# Screening of selenium-doped crystals for a target substitution energy

It was to be determined which of 14 selenium-doped crystals has a substitution energy of 2.981 eV within 0.200 eV. Candidates were calculated one after the other using UPET at the PET-OMat-S level. The table below gives the distance to the site's neighbours of each candidate, as obtained in earlier calculations.

| candidate | crystal structure | defect | mean distance to neighbours (Å) |
|---|---|---|---|
| Na2Te | Pnma | Se-doped, cell of 24 atoms | 3.1825 |
| Al2Ga2SbAs3 | Pmm2 | Se-doped, cell of 32 atoms | 2.6048 |
| MgTe | NiAs type | Se-doped, cell of 48 atoms | 2.8650 |
| GaInAsP | I2_12_12_1 | Se-doped, cell of 32 atoms | 2.6723 |
| AlIn2AsP2 | P3m1 | Se-doped, cell of 24 atoms | 2.6962 |
| AlN | zinc blende | Se-doped, cell of 54 atoms | 2.2730 |
| AlIn2Sb2As | P3m1 | Se-doped, cell of 24 atoms | 2.7490 |
| Ga2InSb2As | P3m1 | Se-doped, cell of 24 atoms | 2.7365 |
| Sr2AsF | P4/mmm | Se-doped, −3% biaxial strain in the (001) plane, cell of 32 atoms | 3.2690 |
| Cs2TiPS | Pmmm | Se-doped, cell of 25 atoms | 2.7656 |
| GaSb | I-4m2 | Se-doped, +3% biaxial strain in the (001) plane, cell of 32 atoms | 2.6786 |
| NaSnSb | P6_3mc | Se-doped, cell of 24 atoms | 3.1549 |
| TiMo3C2N2 | P-3m1 | Se-doped, cell of 32 atoms | 2.3725 |
| SbO2 | C2/c | Se-doped, cell of 36 atoms | 1.9423 |

Earlier results for selenium-doped crystals show that those with a larger distance to the site's neighbours mostly have a lower substitution energy. This is used to guide the choice of candidates. The first candidate was Se-doped Ga2InSb2As, for which a substitution energy of -0.913 eV was obtained. A result below the target was obtained, so Se-doped SbO2 was selected, having a smaller distance to the site's neighbours of 1.9423 Å. The calculation gave 3.112 eV. This crystal is therefore the one that was sought, and the search is ended.